This search looked for the share of Ba replaced by Sr that brought the longitudinal speed of sound of BaSi2 (P4_332) to 5.450 km/s, with a tolerance of 0.030 km/s, using PBE in the unnamed plane-wave code. Only the settings 0, 25, 50, 75 and 100 % were available for the runs.

The search began at 75 %, which gave 5.271 km/s.
Being too low, the first result alone did not indicate which way to move. A second run at 25 % gave 4.977 km/s.
The step had moved the value the wrong way. A run on the other side, at 100 %, gave 5.429 km/s.
The tolerance was met at this point, and the search ended.